The task was to find which of 11 crystals that contain gallium had a band gap of 0.81 eV, within 0.05 eV. The band gap was calculated with LDA in Quantum ESPRESSO 7.5 for one candidate at a time. The crystal structures had been relaxed beforehand with PBE+D3(BJ). For all candidates, the mean atomic mass was available in advance, as listed in the following table.

| candidate | structure | mean atomic mass (u) |
|---|---|---|
| Ga2PN | P-6m2 | 46 |
| GaAgH4O4 | P2/m | 25 |
| GaAlN2 | P3m1 | 31 |
| GaAuSeS | Cm | 94 |
| GaIn2Se2S | Cm | 82 |
| GaS | P-6m2 | 51 |
| Ga2Au2TeSe3 | P3m1 | 112 |
| NaGaTeSe | R3m | 75 |
| Ga8Te3Se3S2 | Pm | 78 |
| GaSe | P6_3mc | 74 |
| Ga3InTe4 | P3m1 | 104 |

Among crystals that contain gallium, earlier results indicated that the band gap was mostly smaller where the mean atomic mass was higher. The search was guided by this.

We started with Ga2PN, which gave 0.00 eV. Since the value was too low, the next candidate had a lower mean atomic mass. This was GaAgH4O4, with a mean atomic mass of 25 u, and it gave 0.82 eV. With this result close enough to 0.81 eV, the search among the crystals was complete.